The task is to pick, from 11 crystals that contain phosphorus, one with an elastic constant C11 of 102 GPa, allowing 3 GPa either way. The elastic constant C11 of each candidate is calculated with SevenNet-0 in SevenNet 0.13.0, one at a time.

Earlier calculations already give the mean nearest-neighbour distance of each candidate, as listed in the following table.

| candidate | mean nearest-neighbour distance (Å) |
|---|---|
| Al4SbAs2P (P3m1) | 2.4646 |
| Al4SbAs2P (R3m) | 2.4625 |
| Al2PN (R3m) | 2.0121 |
| Cu2PF (P-4m2) | 2.1637 |
| Al2CuPSe2 (I-4m2) | 2.4053 |
| Cs2TiPCl (P-6m2) | 3.0442 |
| LuScPCl (R3m) | 2.6492 |
| AlB2AsP2 (I-4m2) | 2.0827 |
| Al5AsP4 (I-4m2) | 2.3916 |
| CdGeP2 (I-42d) | 2.4205 |
| Zr10Al3P3 (P-62m) | 2.7541 |

To choose among the candidates, we relied on a trend seen in earlier results for crystals that contain phosphorus: a larger mean nearest-neighbour distance mostly goes with a lower elastic constant C11.

First we calculate Cu2PF, which gives 115 GPa. Since we are above the target, we look for a larger mean nearest-neighbour distance. For Al2CuPSe2 it is 2.4053 Å, and the result is 105 GPa. That matches the target of 102 GPa, and so this crystal is the one sought. The search took two runs in total.